In this example, the question is which of 11 crystals that contain tin has a density of 7.4 g/cm³, within 0.2 g/cm³. We calculate the density for one candidate at a time, using HISS in the unnamed plane-wave code. Before starting, here is the mean atomic mass of each candidate, which is already known.

```
candidate    structure  mean atomic mass (u)
V6GeSn            Pm-3                 62.12
Cu2ZnSnSe4         I-4                 78.38
Sn2Pb3Se5         R-3m                125.39
NiCuPd4Sn2        Pmmm                 98.17
GaNi4Sn2Sb      I4/mmm                 82.96
Au5Sn              R32                183.93
V3Sn             Pm-3n                 67.88
FeRu5Sn6          C2/m                106.12
CoNiPd4Sn2        Pmmm                 97.59
RuSn2           I4/mcm                112.83
Sc2FeGe2Sn4     I4/mmm                 85.10
```

Since earlier results for crystals that contain tin show that a higher mean atomic mass mostly comes with a higher density, the mean atomic mass gives us a hint about where to look.

We begin with CoNiPd4Sn2. Its calculated density is 10.7 g/cm³. Because the result is too high, we choose V3Sn, whose mean atomic mass of 67.88 u is lower. Its result is 7.7 g/cm³. Using a straight line through the two latest results, the estimate is a mean atomic mass of about 64.91 u. Of the candidates left, V6GeSn (62.12 u) is closest, and its result is 7.5 g/cm³. Here we have found the crystal we wanted, after three runs.